**Biaxial strain in the (0001) plane as a route to a target minimum direct gap in GaP (wurtzite)**

This search looks for the biaxial strain in the (0001) plane at which the minimum direct gap of GaP (wurtzite) equals 1.12 eV, to within 0.03 eV. All runs are done with WC in GPAW. The crystal structures were relaxed beforehand with PBE. The search is limited to the settings -1.5, -0.75, 0, +0.75 and +1.5 %, since runs are possible there and nowhere else.

At 0 %, the first value is 1.25 eV. That is too high. One run does not show which way to go, so a second run is made at +1.5 %. It gives 1.00 eV. A linear estimate from the last two runs points to about +0.78 %. The closest setting on offer is +0.75 %. It gives 1.12 eV. This result is close enough to the target, so no further run is needed.